A survey of crystals that contain gallium for a prescribed minimum direct gap

To find a crystal with a minimum direct gap of 0.99 eV, within 0.05 eV, among 11 crystals that contain gallium, the candidates are calculated successively with PBEsol in VASP. For each candidate, the volume per atom has been determined in earlier calculations. These values are collected below.

| candidate | structure | volume per atom (Å³) |
|---|---|---|
| Al3Ga2BN6 | P31m | 9.85 |
| ScGaAs2 | P3m1 | 25.21 |
| Sc2Ga3InN6 | Pm | 10.57 |
| ScGa3Cu4O8 | P-3m1 | 11.36 |
| YGaCu2O4 | P-3m1 | 13.13 |
| YAl2Ga2InAs6 | Cm | 25.24 |
| AlGaIn2Te6 | P1 | 33.21 |
| Ga5In2N7 | I-4m2 | 12.45 |
| YGa4InN6 | P3m1 | 13.04 |
| AlGa2BAs4 | Cm | 20.26 |
| YGa2BN4 | Pm | 11.41 |

The choice is guided by a trend in earlier results for crystals that contain gallium: those with a larger volume per atom mostly show a smaller minimum direct gap. AlGaIn2Te6 is calculated first and gives 0.60 eV. To raise the result, the search moves to a smaller volume per atom, selecting YAl2Ga2InAs6 (25.24 Å³). The value obtained is 0.59 eV. Against the expected tendency, YAl2Ga2InAs6 lies further from the target than before. The volume per atom evidently does not determine the outcome on its own, and the search proceeds. Since the value falls short of the target, the next candidate should have a smaller volume per atom. The choice falls on AlGa2BAs4 (20.26 Å³), which gives 0.58 eV. The result for AlGa2BAs4 has moved away from the target, contrary to the rule of thumb, which indicates that the volume per atom is not the only factor involved. The search nonetheless continues. To raise the result, the search moves to a smaller volume per atom, selecting YGaCu2O4 (13.13 Å³). The value obtained is 0.99 eV. Accordingly, this is the crystal that was looked for, and no further candidates need be examined.